Our aim was to identify, among 14 films that contain hafnium, a crystal with an ionisation energy of 6.166 eV to within 0.100 eV. Each candidate's ionisation energy was calculated in turn with PBEsol in the unnamed code. For each of the candidates, the band gap is available from previous calculations, as shown below.

| candidate | crystal structure | film | band gap (eV) |
|---|---|---|---|
| HfTiCo2Sb2(11-20) | R3m | 8.4 Å | 0.173 |
| K4HfCS6(010) | Imm2 | 11.3 Å | 1.726 |
| HfPtSn2Te8(110) | – | 11 Å, Hf at the surface | 0.303 |
| Hf2Ti2SeO7(100) | – | 12 Å, Se at the surface | 1.319 |
| HfCu2Se3(110) | C2/m | 7.5 Å | 1.029 |
| ThHfAg2P2O2(100) | – | 8 Å, Hf at the surface | 0.237 |
| K2HfSb2S6(10-10) | P-3 | 5.9 Å | 0.927 |
| ZrHfO4(100) | I-4m2 | 8.0 Å | 3.930 |
| HfSiO4(110) | I4_1/amd | 11.6 Å | 4.577 |
| Hf2Ti2TeO7(100) | – | 12 Å, Te at the surface | 0.508 |
| HfVO4(001) | P2_1/c | 5.1 Å | 0.318 |
| HfTiO4(001) | C2/m | 7.2 Å | 2.874 |
| ScHfTaO6(100) | P4_2nm | 4.8 Å | 4.030 |
| Ba2HfSe4(100) | I4/mmm | 7.7 Å | 0.818 |

Among films that contain hafnium, a larger band gap has generally gone together with a higher ionisation energy in earlier results, so the search was steered accordingly. The first candidate was Hf2Ti2TeO7(100), whose ionisation energy came out as 5.143 eV. The result was too low. We therefore chose a candidate with a larger band gap, K4HfCS6(010) with 1.726 eV, and obtained 4.911 eV. The calculation for K4HfCS6(010) did not follow the rule of thumb and led away from the target, so the band gap cannot be the whole story. We pressed on with the remaining candidates. Since the value lay below the target, the next candidate was ZrHfO4(100), which has a larger band gap of 3.930 eV, and its calculation returned 6.775 eV. From a linear estimate based on the last two results we expected the target near a band gap of 3.210 eV, so we took HfTiO4(001), the closest remaining candidate at 2.874 eV, and obtained 6.200 eV. The search therefore stopped with this crystal as the one being looked for.